We want a crystal with a maximum atomic spin moment of 0.9 μB, to within 0.1 μB, from a list of 12 films that contain niobium. The calculations, with PBEsol in Quantum ESPRESSO 7.5, go one candidate at a time.

The starting point is the mean nearest-neighbour distance of each candidate, which earlier calculations have already supplied:

\begin{tabular}{lrrr}
\hline
candidate & crystal structure & film & mean nearest-neighbour distance (Å) \\
\hline
NbCrAlC(11-20) & P-6m2 & 6.0 Å & 2.146 \\
Nb2CrCN2(001) & Immm & 4.6 Å & 2.098 \\
NbVN2(11-20) & P-6m2 & 5.7 Å & 1.988 \\
BaNbMnAs2(100) & I-4m2 & 6.0 Å & 2.630 \\
NbV2Pt2Si(110) & – & 8 Å, Nb at the surface & 2.485 \\
TiNbO4(010) & Pnc2 & 7.0 Å & 1.861 \\
NbVO4(010) & Pmma & 3.9 Å & 1.832 \\
NbZn2Fe(110) & P4/mmm & 7.7 Å & 2.540 \\
NbMnAs2(11-20) & P-3m1 & 3.4 Å & 2.475 \\
NbMnP2(10-10) & P-3m1 & 5.6 Å & 2.357 \\
NbVSe4(100) & Cmmm & 8.7 Å & 2.427 \\
NbCrO4(100) & I-4m2 & 3.9 Å & 1.875 \\
\hline
\end{tabular}

Previous results for films that contain niobium point to a pattern. Those with a larger mean nearest-neighbour distance tend to have a larger maximum atomic spin moment, and this pattern steers the search.

For NbMnAs2(11-20), tried first, the maximum atomic spin moment is 3.3 μB. This is too high, so the next candidate should have a smaller mean nearest-neighbour distance: NbVO4(010), with 1.832 Å. It gives 0.9 μB. This result is within the tolerance, and so this crystal is the answer to the search.